### The electronic permittivity of Si3Ge3N8 (Cc) as the share of Ge replaced by Sn is varied

We want to know the share of Ge replaced by Sn for which the electronic permittivity of Si3Ge3N8 (Cc) comes to 4.81 within 0.03. Calculations with r2SCAN, carried out in the unnamed code, will tell us. You are limited to the settings 0, 33.3, 66.7, 83.3 and 100 %, and no runs can be made at values in between.

At 66.7 %, where we start, the calculation gives 4.68. The value lies below the target. Since one run does not show the direction, we try 0 % next, which gives 4.37. Fitting a straight line through the last two runs, we expect the target at about 95 %, so the next run is at 100 %, the nearest possible setting. It gives 4.92. A straight line through the last two runs reaches the target at about 80 %. The nearest available setting is 83.3 %, and it gives 4.79. This lies within the tolerance of the target, so the search ends here.